Among 11 crystals of three elements, which one has a longitudinal speed of sound of 5.3 km/s, within 0.2 km/s? To answer this, we calculate the longitudinal speed of sound with PBEsol in Quantum ESPRESSO 7.5, one candidate after another.

We begin with known results. Earlier calculations provide the mean nearest-neighbour distance of each candidate, as listed below.

```
candidate         mean nearest-neighbour distance (Å)
Al2PbTe4 (I422)                                  2.75
Ca3AsCl3 (Pm-3m)                                 2.84
KTlI2 (P-3m1)                                    3.47
TaMo2B6 (R-3m)                                   1.94
Pb6SeS5 (P-3m1)                                  2.96
YIn2N3 (Immm)                                    2.32
La2TeS (P4/mmm)                                  3.07
InBP2 (P3m1)                                     2.12
TiAl2B6 (R-3m)                                   1.94
Y3AgIr2 (P-3m1)                                  2.95
TiSiSe (P4/nmm)                                  2.57
```

Earlier results suggest a rule that holds for crystals of three elements. Where the mean nearest-neighbour distance is larger, the longitudinal speed of sound is mostly lower. We follow this rule in choosing candidates.

The starting candidate is InBP2. The value obtained is 5.8 km/s. This is too high. The next candidate should have a larger mean nearest-neighbour distance. We take YIn2N3, with a mean nearest-neighbour distance of 2.32 Å. It gives 6.3 km/s. Contrary to the guide, YIn2N3 took us further from the target. Evidently the mean nearest-neighbour distance does not decide everything. We go on. I need a lower value, so I go to a crystal with a larger mean nearest-neighbour distance. For TiSiSe, with 2.57 Å, I get 6.8 km/s. Against expectation, TiSiSe moved away from the target. The mean nearest-neighbour distance is a useful guide, but not a complete one. We proceed. To bring the value down, I go to a crystal with a larger mean nearest-neighbour distance: Ca3AsCl3 (2.84 Å). It gives 5.3 km/s. This crystal meets the requirement, and the search ends.